### Finding the pressure that gives CaTe (rock salt) the right mean nearest-neighbour distance

The aim here is to find the pressure at which the mean nearest-neighbour distance of CaTe (rock salt) reaches 3.1419 Å, within 0.0020 Å. Calculations with SevenNet-0+D3(BJ) in SevenNet 0.13.0 provide the answer. Because runs can only be performed at 0, 0.5, 1 and 1.5 GPa, the question comes down to choosing among these settings.

To begin with, a run at 0 GPa gives 3.1521 Å. It is known that pressure usually brings the atoms closer together. Since the value found so far is too high, the search shifts accordingly to 1 GPa, where the result is 3.1309 Å. A straight line through the last two runs reaches the target at about 0.48 GPa. The nearest available setting is 0.5 GPa, which gives 3.1412 Å. This is within the tolerance of the target value, so no further runs are needed.